The question was which of 9 crystals of three elements had a maximum zone-centre phonon frequency without LO shift of 710.50 cm⁻¹, within 20.00 cm⁻¹. We calculated the maximum zone-centre phonon frequency without LO shift one candidate at a time, with PET-OMAD-S in UPET 0.3.1. The table shows the mean nearest-neighbour distance of the candidates, as found in earlier calculations.

```json
[
  {"candidate": "NaPN2 (I-42d)", "mean nearest-neighbour distance (Å)": 1.8356},
  {"candidate": "ZrHfN2 (I4_1/amd)", "mean nearest-neighbour distance (Å)": 2.2382},
  {"candidate": "Ru2SiGe (Pmn2_1)", "mean nearest-neighbour distance (Å)": 2.4483},
  {"candidate": "In4SbAs3 (P3m1)", "mean nearest-neighbour distance (Å)": 2.6614},
  {"candidate": "Si5Ge6Pb (Pmm2)", "mean nearest-neighbour distance (Å)": 2.4211},
  {"candidate": "FeW2B2 (Immm)", "mean nearest-neighbour distance (Å)": 2.1017},
  {"candidate": "Ni2NCl (P-4m2)", "mean nearest-neighbour distance (Å)": 1.9568},
  {"candidate": "Mo2Si3Ge (Aem2)", "mean nearest-neighbour distance (Å)": 2.5922},
  {"candidate": "MgAgSb (half-Heusler)", "mean nearest-neighbour distance (Å)": 2.8014}
]
```

Earlier results for crystals of three elements showed a pattern. Those with a larger mean nearest-neighbour distance mostly had a lower maximum zone-centre phonon frequency without LO shift. This guided the choice.

The search began with In4SbAs3, which gave 210.21 cm⁻¹.

Below the target. A crystal with a smaller mean nearest-neighbour distance was needed. We took FeW2B2 (2.1017 Å), which gave 637.40 cm⁻¹.

From the last two results, a straight line pointed to a mean nearest-neighbour distance near 2.0059 Å. We took Ni2NCl, whose mean nearest-neighbour distance was 1.9568 Å. It gave 717.65 cm⁻¹.

This was the crystal we were looking for. The search stopped.